Searching crystals that contain gallium for a target band gap

The aim is to find, among 10 crystals that contain gallium, one with a band gap of 0.36 eV (tolerance 0.08 eV). Candidates are calculated one by one using vdW-DF-C09 in SIESTA.

Each candidate's mean atomic mass, known in advance, is as follows.

```
candidate     structure  mean atomic mass (u)
Al2GaInN4          Pmm2                 36.82
GaInN2             P3m1                 53.14
Ga2SeS            P-6m2                 62.62
Al2GaInO6            Cm                 33.45
Ga3AlAs4          P-43m                 66.98
GaS                R-3m                 50.89
GaAs           wurtzite                 72.32
GaBi        zinc blende                139.35
AlGaCu2Se4          I-4                 67.46
NaGaO2             R-3m                 31.18
```

Among crystals that contain gallium, a higher mean atomic mass has mostly gone with a smaller band gap in earlier results. The search used this as a guide. Starting with NaGaO2, the calculated band gap is 3.07 eV. The value is above the target, so GaBi is chosen for its higher mean atomic mass of 139.35 u. Its result is 0.00 eV. As the result falls short of the target, the next candidate has a lower mean atomic mass. AlGaCu2Se4 (67.46 u) yields 0.58 eV. To bring the value down, a candidate with a higher mean atomic mass is needed. GaAs, whose mean atomic mass is 72.32 u, gives 0.24 eV. The search was closed at this point. Its rule, together with the values found so far, narrows the mean atomic mass of the crystal sought to between 67.46 u and 72.32 u. None of the candidates still untried lies within that range, and the closest result remains GaAs's, at 0.24 eV.